I looked for the share of S replaced by P that brings the maximum gap near the Fermi level of ZrHfSeS3 (sheet) to 0.29 eV, within 0.02 eV, using LDA in GPAW. The calculations can only be done at 0, 5.56, 8.33 and 16.67 %. Any answer has to come from that set.

The first setting tried is 0 %, which gives 0.66 eV. That first value was too high, and because it came from the setting at the edge of the range, there's just one direction left to try. 5.56 % came next and gave 0.55 eV. A straight line through the last two runs hits the target at about 18.7 %. The nearest setting available is 16.67 %, which gives 0.29 eV. That's within the tolerance, so the search is done.